At what strain along [001] under uniaxial stress does the density of HfTi2Ta3N6 (Pmm2) come to 11.839 g/cm³, within 0.007 g/cm³? The runs below, done with PBE in the unnamed code, answer this. I should say that runs are possible at -1.5, -0.75, 0, +0.75 and +1.5 % and at nothing in between.

At 0 %, the first calculation gave 11.778 g/cm³. Up to now the value is too low. It is known that stretching a crystal usually lowers its density. Following that, the search moves on to -0.75 %, where the result is 11.811 g/cm³.

Drawing a straight line through the last two results puts the target at roughly -1.39 %. The closest setting I could use was -1.5 %, and it gave 11.843 g/cm³. This result is close enough to 11.839 g/cm³, so no further runs are needed. The search took three runs in total.